## Matching a chosen mean nearest-neighbour distance within crystals of space group Imm2

Aim: find among 11 crystals of space group Imm2 one whose mean nearest-neighbour distance is 2.2109 Å, within 0.0300 Å. Candidates are run one by one with r2SCAN in the unnamed code. For guidance, the known mean atomic mass of each candidate:

```
candidate    mean atomic mass (u)
ScGa2InO6                    39.5
Mg2Zn2CdSe5                  68.7
Mg2CdWTe6                   111.0
Mg2CdHg2Te5                 120.0
Ba3In2S3O3                   71.4
K4ZrCO6                      29.6
Cd5Hg2Te6Se                 129.1
Mg2Zn2CdS5                   45.2
ZnHg2Te3                    141.6
AlInSbAs3                    81.4
MgHg2S3                      86.9
```

Among crystals of space group Imm2, a higher mean atomic mass has mostly gone with a larger mean nearest-neighbour distance in earlier results. The search uses this as a guide.

The first candidate is ScGa2InO6, and its mean nearest-neighbour distance comes out as 1.9761 Å. As the result is below the target, the next candidate should have a higher mean atomic mass. Ba3In2S3O3, at 71.4 u, comes out at 2.4183 Å. Linear estimate from the last two results: a mean atomic mass of about 56.4 u. The closest remaining candidate is Mg2Zn2CdS5, at 45.2 u, which gives 2.4056 Å. Search ended with nothing in range. To reach 2.2109 Å, the crystal would need a mean atomic mass somewhere between 39.5 u and 45.2 u, judging by the results so far and the rule we have followed. No untried candidate falls there. Best result: 2.4056 Å, for Mg2Zn2CdS5.